We search for the strain along [100] under uniaxial stress that brings the density of TiAl2RuW (I4mm) to 8.522 g/cm³ within 0.004 g/cm³, using MACE-MPA-0 in MACE. Runs are available at -1, 0, +1 and +2 % and at no other setting.

The first run, at 0 %, gives 8.581 g/cm³. The value so far is too high. Since stretching a crystal usually lowers its density, the search moves to +1 %, which gives 8.552 g/cm³. From the last two runs, a linear estimate puts the target at about +2.0 %. The run at +2 %, the nearest available setting, returns 8.524 g/cm³. That meets the target of 8.522 g/cm³ within the tolerance, and the search stops after three runs.